# Target band gap for H12C20S (P-1): scan of pressure

The band gap of H12C20S (P-1) is to reach 0.915 eV within 0.007 eV. The pressure needed is found by calculations with SCC-DFTB+LJ in DFTB+. Geometries come from a relaxation with rVV10. The available settings are limited to 0, 1, 2 and 3 GPa.

At 0 GPa the value is 1.063 eV.

The first run used the extreme setting, and its value was too high, so only settings on one side remain. Next is 2 GPa, giving 0.956 eV.

A straight line through the last two runs reaches the target at about 2.8 GPa. The nearest available setting, 3 GPa, gives 0.914 eV.

The search is complete after three runs, as this result lies within tolerance.